The aim is to find the biaxial strain in the (0001) plane that brings the mean nearest-neighbour distance of ZrMoN2 (P-3m1) to 2.238 Å, within 0.001 Å. Each run is a PBE calculation in the unnamed plane-wave code. For reference, the available settings are 0, +0.5, +1 and +1.5 %, and no others.

A first run is made at 0 %. The result is 2.229 Å.

The value so far is too low. Since stretching a crystal usually moves its atoms apart, the next run moves to +0.5 %, which gives 2.233 Å.

A linear estimate based on the two most recent runs points to about +1.12 %. Running at the nearest setting, +1 %, gives 2.238 Å.

This falls within the tolerance, so the search is complete.